This section searches 12 crystals that contain magnesium for a longitudinal speed of sound of 6.0 km/s, within 0.1 km/s. Calculations are done individually with VASP, using PBE. Candidates and their known mean atomic masses:

\begin{tabular}{lr}
\hline
candidate & mean atomic mass (u) \\
\hline
MgAgP (Pnma) & 54.4 \\
Y2Mg3As4 (P-43m) & 61.2 \\
MgZnSe2 (Cmmm) & 61.9 \\
LiMg2Ag3 (P-3m1) & 63.2 \\
MgZn2TeS2 (Imm2) & 57.8 \\
Mg2Sn (antifluorite) & 55.8 \\
MgZnSnO4 (Imma) & 38.9 \\
Mg3TeSeS (P3m1) & 51.9 \\
Mg2SeS (P-4m2) & 39.9 \\
MgTe (zinc blende) & 76.0 \\
MgZnCd2Te4 (Cm) & 103.1 \\
Mg3HgSeS3 (P3m1) & 56.1 \\
\hline
\end{tabular}

Earlier results show that longitudinal speeds of sound of crystals that contain magnesium mostly fall as their mean atomic masses rise. The choice of candidates follows this. For MgZnSe2, the first candidate, the calculated longitudinal speed of sound is 4.0 km/s. The result falls short of the target. The next candidate has a lower mean atomic mass: Mg2SeS (39.9 u), which gives 5.3 km/s. Below target. Next is MgZnSnO4, with a lower mean atomic mass (38.9 u). Result: 6.4 km/s. The three runs completed do not yield the wanted crystal. Taken together with the search rule, they bound its mean atomic mass between 38.9 u and 39.9 u. None of the candidates not yet computed has a mean atomic mass in that interval, so the search stops here. The closest result was MgZnSnO4's, at 6.4 km/s.